## The energy of mixing of Zn4SeS3 (Pmm2) as a function of share of Zn replaced by Mg

To determine the share of Zn replaced by Mg that gives Zn4SeS3 (Pmm2) an energy of mixing of 9 meV/atom (within 1 meV/atom), I performed calculations with PET-OMat-S in UPET. Calculations are available only at the following settings: 0, 25, 50 and 75 %.

The first run, at 75 %, gives 16 meV/atom. I began at one end of the range of settings, and the result there was too high. All remaining candidates lie on the opposite side, so the second run uses 50 %. It gives 12 meV/atom.

The straight line through the previous two results meets the target near 31 %. I chose 25 % as the closest setting and obtained 8 meV/atom. That is close enough to 9 meV/atom, and the search is complete.